At which strain along [100] under uniaxial stress does the mean nearest-neighbour distance of SiGe5Sn2 (Pm) reach 2.539 Å, within 0.001 Å? This section answers the question with PBE calculations in VASP. You may choose only among 0, +1.5, +3 and +4.5 %, since no other settings can be run.

We start at 0 %. This gives 2.534 Å. To correct a value that is too low, we use the fact that stretching a crystal usually moves its atoms apart. This leads to +3 %, and the run gives 2.546 Å. A linear estimate from the last two runs puts the target near +1.3 %. The nearest setting we can use is +1.5 %. It gives 2.540 Å. Since this is close enough to 2.539 Å, the search is complete.